Question: at which strain along [11-20] under uniaxial stress does the maximum zone-centre phonon frequency without LO shift of NbN (WC type) reach 569 cm⁻¹, within 1 cm⁻¹? Calculations with HSE06 in the unnamed code answer it. The accessible settings are limited to -3, -2, -1 and 0 %.

The search starts at 0 %, which gives 562 cm⁻¹. An extreme setting was tried first, and its value is too low. The search therefore moves to the remaining side, starting with −1 %, which yields 565 cm⁻¹. A straight line through the last two runs reaches the target at about −2.3 %. The nearest available setting is −2 %, which gives 571 cm⁻¹. The target 569 cm⁻¹ lies between the results of the neighbouring settings −2 % and −1 %, yet both miss the tolerance. Closest: −2 %, giving 571 cm⁻¹. Linear interpolation puts the target at about −1.7 %.